The task was to find the biaxial strain in the (10-10) plane that brought the density of Mg (hcp) to 1.752 g/cm³, within 0.004 g/cm³. Calculations were done with PBE+rVV10L in VASP 6.6.1. Only the settings 0, +1.5, +3 and +4.5 % were accessible to the calculations.

We started at 0 %, which gave 1.774 g/cm³.

So far the value had been too high. As stretching a crystal usually lowers its density, the search continued at +3 %, where the result was 1.722 g/cm³.

A linear estimate from the last two runs put the target near +1.3 %, so we ran at +1.5 %, the closest setting available. It gave 1.755 g/cm³.

At +1.5 %, with 1.755 g/cm³, the target of 1.752 g/cm³ was met. The search took three runs.